Sought among 14 crystals that contain barium: a longitudinal speed of sound of 4.1 km/s, within 0.1 km/s. Candidates are calculated one at a time with PET-OMAD-S in UPET. Mean atomic mass, already known, for each candidate:

```
candidate	mean atomic mass (u)
BaS (rock salt)	84.7
Ba5Se4S (Immm)	103.5
Ba2SeS (P4/mmm)	96.4
BaMg2Si2 (I4/mmm)	48.4
BaLi4N2 (I4_1/amd)	27.6
BaSrF4 (P4/mmm)	50.2
Ba4BiSb (I4mm)	146.7
Ba3Ge7Pb2 (C2/m)	111.2
BaICl (P4/nmm)	99.9
Ba2ZnWO6 (Fm-3m)	62.0
BaMoO4 (I4_1/a)	49.5
Ba2SrAl3Ge3H3 (R3)	55.3
Ba3In2O5F2 (I4/mmm)	63.3
BaSrAl8 (C2/m)	44.1
```

The search is guided by earlier results for crystals that contain barium: where the mean atomic mass is higher, the longitudinal speed of sound is mostly lower.

1. For BaSrAl8, the first candidate, longitudinal speed of sound is 4.9 km/s.
2. The value is above the target, so the next candidate has a higher mean atomic mass. This is Ba3In2O5F2 (63.3 u), which gives 4.7 km/s.
3. By a straight line through the last two results, the target lies near a mean atomic mass of 120.9 u. Ba3Ge7Pb2, at 111.2 u, comes nearest and gives 3.0 km/s.
4. A straight line through the last two results puts the target at a mean atomic mass of about 80.2 u. Nearest among those left is BaS (84.7 u), giving 4.2 km/s.

Match found after four runs: this crystal meets 4.1 km/s within tolerance.